### Which biaxial strain in the (0001) plane gives MoS2 (P6_3/mmc) the wanted minimum direct gap

The aim is to find the biaxial strain in the (0001) plane at which MoS2 (P6_3/mmc) has a minimum direct gap of 2.94 eV, to within 0.03 eV. Calculations use B3LYP in PySCF 2.15.1. All crystals entered the calculations in structures previously relaxed with PBE+D3(BJ). We can run the calculation at -3, -2, -1 and 0 %, but not at any other setting.

Starting from 0 %, the calculation returns 2.75 eV. Run one was made at the edge of the available settings. Its value was too low, which leaves settings on one side only. Setting -1 % comes next and gives 2.88 eV. The last step went the right way but not far enough, so we continue to -2 %. It gives 3.02 eV. No setting meets the tolerance. The target of 2.94 eV lies between the results for -2 % and -1 %, which are neighbouring settings, but neither is close enough. The nearer one is -1 %, with 2.88 eV. A straight line between the two results reaches the target at about -1.4 %.